The task is to find, among 9 films with (010) faces, a crystal whose ionisation energy is 5.7 eV within 0.1 eV. We use HSE03 in the unnamed plane-wave code and calculate one candidate after the other. The crystal structures had been relaxed with PBEsol before these calculations. From earlier calculations we already know the band gap of every candidate. Here they are:

| candidate | crystal structure | film | band gap (eV) |
|---|---|---|---|
| SiGeO4(010) | Cmmm | 15.3 Å | 3.8 |
| Y2Hf2O7(010) | C2/m | 9.4 Å | 4.8 |
| AlInP2(010) | Pmc2_1 | 13.8 Å | 2.0 |
| Ta2O5(010) | Cmmm | 6.5 Å | 3.2 |
| Sc2TiSiO7(010) | Cm | 13.0 Å | 5.4 |
| SnO2(010) | Pbca | 14.5 Å | 2.8 |
| Pb5Te2Se2S(010) | R3m | 8.8 Å | 1.4 |
| NbVO5(010) | Cm | 9.2 Å | 2.9 |
| ZnCdO2(010) | Pmn2_1 | 18.3 Å | 0.6 |

Among films with (010) faces, earlier results show the ionisation energy mostly rising with the band gap: a larger band gap usually means a higher ionisation energy. This guides the search. The first candidate is Pb5Te2Se2S(010), and its ionisation energy comes out as 4.9 eV. We need a higher result, which points to a larger band gap. AlInP2(010), with 2.0 eV, gives 5.7 eV. That meets the target of 5.7 eV within the tolerance, so this is the crystal we wanted.